### Search for a target work function among films that contain phosphorus

We search 13 films that contain phosphorus for a work function of 3.6 eV, allowing a tolerance of 0.1 eV. Each candidate is treated individually with GPAW at the PBEsol level.

Previously calculated values of the mean nearest-neighbour distance are available for all candidates and are reported in the table that follows.

```
candidate	crystal structure	film	mean nearest-neighbour distance (Å)
ZrVP(100)	Pnma	6.6 Å	2.4727
RuP2(110)	Pnnm	7.7 Å	2.3156
Mn3P2Te(100)	–	8 Å, Te at the surface	2.3373
TaP(110)	I4_1md	7.0 Å	2.4455
BaZrPI(11-20)	R3m	4.1 Å	2.7505
B2PN(11-20)	R3m	4.3 Å	1.6088
AlGeP(11-20)	P3m1	5.9 Å	2.3638
ZrTaNbP3(10-10)	–	10 Å, Zr at the surface	2.5269
Mn2AsP(010)	Pmc2_1	5.9 Å	2.2431
ZrCu2P2(0001)	P-3m1	6.1 Å	2.3028
AlB2AsP2(010)	Imm2	3.4 Å	1.9897
Ba2P(10-11)	R-3m	15.6 Å	3.0896
BaRh2AsP(100)	I4mm	4.0 Å	2.4714
```

The choice of the next candidate is informed by earlier results for films that contain phosphorus, in which the work function tends to be smaller where the mean nearest-neighbour distance is larger.

1. We begin with Mn2AsP(010), for which the work function comes out as 3.8 eV.
2. The value lies above the target. The next candidate, RuP2(110), has a larger mean nearest-neighbour distance of 2.3156 Å and gives 4.9 eV.
3. The result for RuP2(110) moved away from the target, contrary to the rule of thumb, indicating that the mean nearest-neighbour distance is not the only factor. The search continues. With the result too high, BaZrPI(11-20) is selected for its larger mean nearest-neighbour distance (2.7505 Å). Its calculated value is 2.5 eV.
4. A linear estimate from the two most recent results suggests a mean nearest-neighbour distance of approximately 2.5512 Å. The nearest remaining candidate is ZrTaNbP3(10-10), with 2.5269 Å, which yields 3.6 eV.

After four runs, ZrTaNbP3(10-10) is found to meet the target, with 3.6 eV.